### Which biaxial strain in the (001) plane gives the wanted band gap for MgZn4CdO6 (P2/m)

To find the biaxial strain in the (001) plane that gives MgZn4CdO6 (P2/m) a band gap of 2.426 eV (within 0.010 eV), I ran GPAW with HSE06@PBE at several settings. Before these runs, the structures were relaxed with a different method, r2SCAN. The calculations can only be done at -1.6, -0.8, 0, +0.8 and +1.6 %, so those are the values to pick from.

I started at -1.6 %. That gave 2.465 eV.

The first run used a setting at one end of the range, and its value was too high. So only settings on one side are left. Next I tried -0.8 %. It gives 2.420 eV.

This lies within the tolerance of the target. The search took two runs.

Interpolating between runs, exactly 2.426 eV would be reached at about -0.907 %.